Calculations at the r2SCAN+rVV10 level in the unnamed code were used to locate the share of Mg replaced by Zn at which Mg3Sn5O8 (P4mm) attains a density of 5.508 g/cm³, to within 0.040 g/cm³. Runs can be carried out only at 0, 33.3, 66.7 and 100 %, with no intermediate settings.

We began at 33.3 %, which yields 5.278 g/cm³. This is too low, and since a single run does not show which direction to take, a second run was made at 0 %, giving 4.978 g/cm³. According to a linear estimate from the last two runs, the target is reached at about 59 %. At 66.7 %, the closest available setting, we find 5.530 g/cm³. The value is within the tolerance, which ends the search.